Among 13 films with (100) faces, we look for an ionisation energy of 4.26 eV, allowing 0.08 eV. Candidates are calculated one after another with PBE in GPAW. We start from the band gap of the candidates, as found in earlier calculations.

```
candidate	crystal structure	film	band gap (eV)
Mg5CdO6(100)	C2/m	9.2 Å	1.02
Al3AsP2(100)	I-4m2	7.9 Å	1.26
AlIn2AsP2(100)	Imm2	8.3 Å	1.45
Zn3SO2(100)	Imm2	3.5 Å	2.51
SrCaSi(100)	Pnma	8.1 Å	0.18
Si2PbC3(100)	Imm2	9.8 Å	0.19
In3AsP2(100)	I-4m2	4.3 Å	1.63
HfNF(100)	Pmn2_1	5.0 Å	2.18
CuBiSeO(100)	P4/nmm	7.9 Å	0.49
BaSrZr2O6(100)	I-42m	11.8 Å	3.52
Hf2SO3(100)	–	10 Å, S at the surface	1.52
SrI2(100)	Pnma	18.9 Å	3.85
Sr2ZrSnO6(100)	I4/m	11.6 Å	2.75
```

We are guided by a trend from earlier results for films with (100) faces: a larger band gap mostly comes with a higher ionisation energy.

1. Mg5CdO6(100) comes first, and its ionisation energy is 4.42 eV.
2. The value is above the target. The next candidate should have a smaller band gap. CuBiSeO(100) has 0.49 eV, and it gives 4.27 eV.

This crystal fits the search, and no further candidates need to be checked.